Setting the share of Mo replaced by In to match a wanted density for Mo (bcc)

At what share of Mo replaced by In does Mo (bcc) reach a density of 9.892 g/cm³, to within 0.080 g/cm³? To find out, we run PBE calculations in VASP at several settings. You can choose from 0, 25, 50, 75 and 100 %. Other settings cannot be run.

At 75 %, the first calculation comes out at 8.440 g/cm³. Since the result falls short and a single run shows no direction, we check 50 % as well. There the value is 9.605 g/cm³. The last step went the right way but not far enough, so we go further, to 25 %. It gives 9.863 g/cm³. Since the value is within the tolerance, the workflow stops at this point.

All runs are summarised in the following table, kept in the order in which they ran.

```
share replaced (%)	density (g/cm³)
75	8.440
50	9.605
25	9.863
```